Finding a crystal with a target minimum direct gap among crystals of space group I4/mmm

The aim is to find, among 16 crystals of space group I4/mmm, a crystal whose minimum direct gap is 3.064 eV to within 0.100 eV. The minimum direct gap was computed with HSE06 in VASP, one candidate at a time. We did not relax the structures again. They had already been relaxed with r2SCAN. Before the search, the mean atomic mass of each candidate was already available. It is listed below.

| candidate | mean atomic mass (u) |
|---|---|
| ZnSn4S5 | 70.05 |
| Ca2SiO4 | 24.61 |
| Ba3In2O6 | 67.06 |
| Ge3Te2Se | 92.01 |
| CaTa2Bi2O9 | 68.85 |
| Pb3Te2Se | 159.30 |
| CaC2 | 21.37 |
| Ca4Bi2O | 84.90 |
| Si | 28.09 |
| Sr2PbO4 | 63.78 |
| Bi2TeO2 | 115.51 |
| SnPb2Se3 | 128.34 |
| GaO | 42.86 |
| BaBe2P2 | 43.46 |
| Cs5Sr2Bi3 | 146.67 |
| InS | 73.44 |

In earlier results for crystals of space group I4/mmm, the mean atomic mass and the minimum direct gap mostly move in opposite directions, so that a higher mean atomic mass goes with a smaller minimum direct gap. We use this to pick candidates.

The search begins with Bi2TeO2. Its minimum direct gap is 1.722 eV.

The value lies below the target. A crystal with a lower mean atomic mass is therefore next: Ca4Bi2O, whose mean atomic mass is 84.90 u. It gives 1.772 eV.

The result falls short of the target, which points to a crystal with a lower mean atomic mass. For Sr2PbO4, with 63.78 u, the value is 3.111 eV.

This crystal therefore meets the requirement, and no further candidates need to be calculated.